# Which of the crystals of space group P6_3/mmc has the desired elastic constant C33

The aim of this search is to find which of 10 crystals of space group P6_3/mmc has an elastic constant C33 of 31.71 GPa, within 2.00 GPa. The elastic constant C33 is calculated with MACE-MPA-0+D3(BJ) in MACE 0.3.16 for one candidate at a time. For each candidate, the mean nearest-neighbour distance is already known from earlier calculations. These values are listed below.

| candidate | mean nearest-neighbour distance (Å) |
|---|---|
| ScAlO3 | 1.916 |
| Cs3AgO | 3.038 |
| InSe | 2.660 |
| RbZnCl3 | 2.671 |
| KLiS2 | 2.564 |
| InS | 2.532 |
| NaAgCO3 | 1.697 |
| RbNiCl3 | 2.618 |
| InTe | 2.814 |
| KLiO2 | 2.042 |

Earlier results for crystals of space group P6_3/mmc indicate that a larger mean nearest-neighbour distance mostly goes together with a lower elastic constant C33. The choice of candidates was based on this.

1. The first calculation is made for KLiS2 and gives 47.19 GPa.
2. Since the result lies above the target, the next candidate should have a larger mean nearest-neighbour distance. This is InSe, with 2.660 Å, and its calculation gives 45.28 GPa.
3. As this is above the target, the next candidate is RbZnCl3, whose mean nearest-neighbour distance of 2.671 Å is larger. Its calculation yields 58.24 GPa.
4. The result for RbZnCl3 moved away from the target, contrary to the rule of thumb, which shows that the mean nearest-neighbour distance is not the only factor. The search nevertheless continues. Since the result lies above the target, the next candidate should have a larger mean nearest-neighbour distance. This is InTe, with 2.814 Å, and its calculation gives 31.65 GPa.

This crystal therefore meets the target of 31.71 GPa, and no further candidates need to be examined.